Step by step: choosing the strain along [001] under uniaxial stress for a wanted mean nearest-neighbour distance in Zr3HfO8 (P-4m2)

We searched for the strain along [001] under uniaxial stress at which Zr3HfO8 (P-4m2) had a mean nearest-neighbour distance of 2.0788 Å, allowing a deviation of 0.0008 Å. All runs used PBE in Quantum ESPRESSO. We could only run calculations at -3, -2, -1 and 0 %, so we limited the search to these settings.

Our first run was at 0 %. It gave 2.0765 Å. We had started at one end of the range, and the result there was already too low. Because no setting lay further out on that side, the search could only continue in the other direction. The next run used −2 % and returned 2.0845 Å.

From the last two points, a straight line gave about −0.6 % for the target. The nearest available setting was −1 %. It gave 2.0805 Å. The results for −1 % and 0 % lay on either side of the target of 2.0788 Å, but each was outside the tolerance. Because −1 % and 0 % were adjacent settings, the search stopped here. The nearest result came from −1 %, at 2.0805 Å. Interpolating linearly, we found that the target would be met at about −0.6 %.